## The volume per atom of CdSe (zinc blende) as a function of share of Se replaced by Te

The question is this. At which share of Se replaced by Te does the volume per atom of CdSe (zinc blende) reach 27.9 Å³, within 0.3 Å³? We answer it with calculations using PBEsol in GPAW. The available settings are limited to 0, 25, 50, 75 and 100 %. Other settings cannot be computed.

At 50 %, the starting point, the value comes out as 30.9 Å³. The result is too high, but one point alone does not show the direction. A second run at 75 % gives 32.3 Å³. The direction was wrong. A run on the opposite side, at 25 %, gives 29.4 Å³. The change helped, yet the target is still ahead. The next run, at 0 %, yields 28.0 Å³. That value is near enough to the target, so we stop after four runs.